We search 12 films with (111) faces for a density of states near the Fermi level of 0.31 states/eV per atom, within 0.05 states/eV per atom, calculating one candidate at a time with PBEsol in SIESTA 5.4.2.

We begin from the mean nearest-neighbour distances obtained in earlier calculations, shown for each candidate in the table that follows.

| candidate | crystal structure | film | mean nearest-neighbour distance (Å) |
|---|---|---|---|
| Ni(111) | fcc | 14.0 Å | 2.43 |
| LiCd(111) | Fd-3m | 11.5 Å | 2.78 |
| PdRu2(111) | – | 13 Å, Pd at the surface | 2.61 |
| Co2Pd3(111) | – | 11 Å, Co at the surface | 2.56 |
| In2Pt(111) | antifluorite | 11.2 Å | 2.75 |
| NiCu3(111) | – | 8 Å, Cu at the surface | 2.47 |
| In2Au(111) | antifluorite | 11.3 Å | 2.85 |
| NiRu2(111) | – | 13 Å, Ni at the surface | 2.55 |
| Pd(111) | – | 11 Å, Pd at the surface | 2.73 |
| Nb(111) | bcc | 6.6 Å | 2.67 |
| Au(111) | fcc | 9.5 Å | 2.89 |
| Sn(111) | fcc | 5.6 Å | 3.23 |

Earlier results for films with (111) faces show that those with a larger mean nearest-neighbour distance mostly have a lower density of states near the Fermi level, and we use this to guide the choice of the next candidate. The first candidate is PdRu2(111), whose density of states near the Fermi level comes out at 1.21 states/eV per atom. That is too high, so the next candidate should have a larger mean nearest-neighbour distance: Au(111), with 2.89 Å, which gives 0.30 states/eV per atom. The search is thus finished after two runs, since this crystal is the one we set out to find.